## Target effective electron mass in crystals that contain gallium: candidate search

Among 10 crystals that contain gallium, one with an effective electron mass of 0.155 mₑ ± 0.010 mₑ is sought. Each candidate is calculated in turn, using PBE in GPAW. Geometry relaxation was done separately, with LDA.

For each candidate, the minimum direct gap is already available from earlier calculations. Values are listed below.

```
candidate	structure	minimum direct gap (eV)
GaAlSb2	Cm	0.42
Ga2In4As3P3	Cm	0.43
Al2GaInSe6	Cm	1.45
Ga4AsP3	Amm2	1.47
AlGa2N3	P3m1	2.61
YScGaN3	P3m1	1.77
ScGa2PO7	Cm	4.29
YGaBiN3	P3m1	0.46
Al2GaInO6	R3	3.40
AlGaIn4N6	P3m1	0.37
```

Earlier results for crystals that contain gallium show that those with a larger minimum direct gap mostly have a larger effective electron mass. This guides the choice of candidates.

The search begins with Al2GaInO6, which gives 0.325 mₑ. Too high. Next is YScGaN3, with the smaller minimum direct gap of 1.77 eV, giving 0.349 mₑ. Against the rule of thumb, YScGaN3 lies further from the target. So minimum direct gap does not decide alone. The search goes on. A candidate with a smaller minimum direct gap should bring the value down. The next one is AlGaIn4N6, whose minimum direct gap is 0.37 eV, and it gives 0.065 mₑ. From a straight line through the last two points, the target corresponds to a minimum direct gap of about 0.81 eV. YGaBiN3, at 0.46 eV, comes nearest among those left and yields 0.151 mₑ. YGaBiN3 meets the target of 0.155 mₑ with 0.151 mₑ, after four runs.